The question is which strain along [0001] under uniaxial stress brings the volume per atom of Si3N4 (P31c) to 10.436 Å³, within 0.006 Å³. Calculations with PET-OMAD-S+D3(BJ) in UPET answer it. The available settings are -0.8, 0, +0.8 and +1.6 %. No others can be run.

Run one is at 0 %. It gives 10.395 Å³. The value so far is too low. It is known that stretching a crystal usually gives it more volume. This points to +1.6 %. The run there gave 10.479 Å³. A straight line through the last two runs reaches the target near +0.78 %. The nearest available setting is +0.8 %. It gives 10.437 Å³. This run, at +0.8 %, hits the target with 10.437 Å³.